For Ge (P6_3/mmc), the volume per atom depends on biaxial strain in the (0001) plane. The aim is a value of 23.8 Å³, within 0.1 Å³. The calculations are done with Tersoff in LAMMPS. The settings at which a calculation may be performed are restricted to 0, +1.5, +3 and +4.5 %.

The first run is at +1.5 %. It gives 23.2 Å³. So far the result was too low. It is known that stretching a crystal usually gives it more volume. That pointed to +4.5 % as the next setting. The run gave 24.3 Å³. Draw a straight line through the last two results. It meets the target near +3.1 %. The closest setting is +3 %, which gives 23.8 Å³. This is within the tolerance. The search ends here.